Screening crystals of space group P23 for a target density

Question: which of 8 crystals of space group P23 has a density of 3.467 g/cm³, within 0.300 g/cm³? The density is calculated for one candidate at a time with r2SCAN in VASP.

Known values of mean atomic mass for all candidates are given in the following table.

```
candidate	mean atomic mass (u)
Au6AsPO8	88
Ag6AsPO8	55
Na6SbAsO8	29
Ag6SbAsO8	61
Au6SbAsO8	94
Na6AsPO8	23
Li6AsPO8	17
Cu6AsPO8	38
```

Guided by earlier results for crystals of space group P23, where a higher mean atomic mass mostly came with a higher density, the search picks candidates accordingly. Run 1: Li6AsPO8, with 2.911 g/cm³. Too low. Moving to a higher mean atomic mass, the next candidate is Na6AsPO8 (23 u), which gives 2.921 g/cm³. Since the result falls short, Na6SbAsO8 is chosen for its higher mean atomic mass of 29 u. Result: 3.348 g/cm³. This is the crystal the search was looking for, so it ends here.